The aim is to find, among 9 sheets that contain iodine, one whose band gap comes to 1.10 eV, within 0.10 eV. I ran r2SCAN+rVV10 in the unnamed code for one candidate at a time. Here are the candidates with their mean nearest-neighbour distance, as found in earlier calculations:

```
candidate	form	mean nearest-neighbour distance (Å)
NbI2O	3 layers	2.34
GeSnI2Br2	single layer	2.93
WPI	single layer	2.56
LaBiI2O2	single layer	2.72
NiIClO8	2 layers	1.64
Cr2InFeI4O4	single layer	2.26
Y2GeI2	3 layers	2.99
PbIBr	single layer	3.11
PbI2	single layer	3.24
```

I chose candidates using a trend from earlier results for sheets that contain iodine. Within this group, a larger mean nearest-neighbour distance is mostly accompanied by a larger band gap. The first candidate was PbIBr. Its band gap came out as 2.82 eV. The result was above the target, so the next run was NbI2O, with its smaller mean nearest-neighbour distance of 2.34 Å. It gave 1.08 eV. Since this result is within the tolerance, I stopped here. This is the crystal the search was for.